# A target formation energy among crystals that contain aluminium

Task: pick out, from 12 crystals that contain aluminium, one with a formation energy of -0.7531 eV/atom (within 0.0200 eV/atom). The formation energy comes from PBE runs in SIESTA 5.4.2, one crystal per run.

From earlier calculations we have the volume per atom of all candidates. The table lists them.

| candidate | volume per atom (Å³) |
|---|---|
| TaAlO4 (I-4m2) | 11.771 |
| AlGa4Sb3P2 (R3m) | 26.770 |
| AlNi (P4/mmm) | 12.154 |
| Al6Cu5Ir (Pmmm) | 13.474 |
| Al3Ga3P5N (Cm) | 19.423 |
| Al5Sb2As2P (R3m) | 25.725 |
| Al4AsPN2 (Amm2) | 15.669 |
| Al3InN4 (Pm-3m) | 9.947 |
| Al8CoNi5Cu2 (Cmmm) | 12.290 |
| LiAl2Ir (Heusler) | 13.861 |
| Al3Cu3Pt2 (P-6m2) | 15.206 |
| AlGa2P3 (Cmc2_1) | 21.235 |

Earlier results for crystals that contain aluminium show a pattern. Those with a larger volume per atom mostly have a higher formation energy. This guides our choice. The first candidate is Al6Cu5Ir. Its formation energy comes out at -0.3231 eV/atom. A smaller volume per atom should bring the value down. So we try Al3InN4, at 9.947 Å³. The result is -0.7412 eV/atom. That is the crystal we wanted. It took two runs.